Goal: find the strain along [110] under uniaxial stress that gives CdF2 (fluorite) a minimum direct gap of 3.362 eV, to within 0.005 eV. Each run is a WC calculation in FLEUR. The relaxed structures come from PBEsol. We can only run the calculations at -4.5, -3, -1.5 and 0 %.

Starting at 0 % yields 3.428 eV. After a first run at the end of the range that came out too high, only one direction is left. -3 % gives 3.362 eV. That matches 3.362 eV within the tolerance, and the search is done.